Which of 11 crystals with the cubic perovskite structure has a band gap of 3.33 eV, within 0.20 eV? This was determined by calculating the band gap of one candidate at a time in SIESTA with vdW-DF-cx. The structures used were not relaxed with the present method but had been relaxed earlier with PBE.

The known values of mean atomic mass for all candidates are given in the following table.

| candidate | mean atomic mass (u) |
|---|---|
| SrPbO3 | 68.56 |
| SrNbO3 | 45.70 |
| SrRuO3 | 47.34 |
| RbMgF3 | 33.35 |
| CaZrO3 | 35.86 |
| SrHfO3 | 62.82 |
| SrSnO3 | 50.87 |
| NaMgF3 | 20.86 |
| LaMnO3 | 48.37 |
| SrTiO3 | 36.70 |
| KNiF3 | 30.96 |

Earlier results for crystals with the cubic perovskite structure indicate that those with a higher mean atomic mass mostly have a smaller band gap, and the choice was guided by this.

1. The search begins with SrPbO3. Its band gap comes out as 0.00 eV.
2. The value is too low. A candidate with a lower mean atomic mass, SrSnO3 at 50.87 u, was calculated next and yields 0.73 eV.
3. To bring the result up, CaZrO3 was tried, having a lower mean atomic mass of 35.86 u. It gives 3.21 eV.

This is therefore the crystal that was being looked for, with the target of 3.33 eV met within tolerance.